**Screening of crystals of space group Pm that contain arsenic for a target formation energy**

The task was to find which of 11 crystals of space group Pm that contain arsenic has a formation energy of −0.48 eV/atom, within 0.01 eV/atom. The formation energy was calculated for one candidate at a time with r2SCAN in the unnamed code.

From earlier calculations, the volume per atom was available for every candidate:

```
candidate       volume per atom (Å³)
Li6AsPO8                        10.0
In6SbAs5                        29.6
Al4As3P                         22.3
Ga4In4AsP7                      23.2
In6SbAs3P2                      28.6
AlGa7As8                        22.8
AlGa2InSbAs3                    25.6
Al3GaAs3P                       22.2
Al4Ga2In2As5N3                  18.7
AlInSbAs                        28.7
Al4SbAsP2                       23.2
```

Earlier results for crystals of space group Pm that contain arsenic showed that those with a larger volume per atom mostly had a higher formation energy. This trend was used to choose the next candidate.

The initial candidate, Al4As3P, yielded a formation energy of −0.65 eV/atom. To bring the value up, a larger volume per atom was needed. Ga4In4AsP7, at 23.2 Å³, was calculated and returned −0.42 eV/atom. To bring the value down, a smaller volume per atom was needed. AlGa7As8, at 22.8 Å³, was calculated and returned −0.47 eV/atom. This crystal fulfilled the target, −0.48 eV/atom, and the search ended after three runs.